## Search over biaxial strain in the (001) plane for a target density in Cr2MoSi6 (C222)

The question was at which biaxial strain in the (001) plane the density of Cr2MoSi6 (C222) reaches 5.50 g/cm³, within 0.01 g/cm³. We answered it with PBE calculations in VASP 6.6.1. Only the settings -2.4, -1.6, -0.8 and 0 % were available for the runs.

We started at -1.6 %, which gave 5.57 g/cm³. Because stretching a crystal usually lowers its density and the last result was too high, the next setting followed directly: -0.8 %. Its run gave 5.50 g/cm³. It lay within the tolerance, and the search stopped there.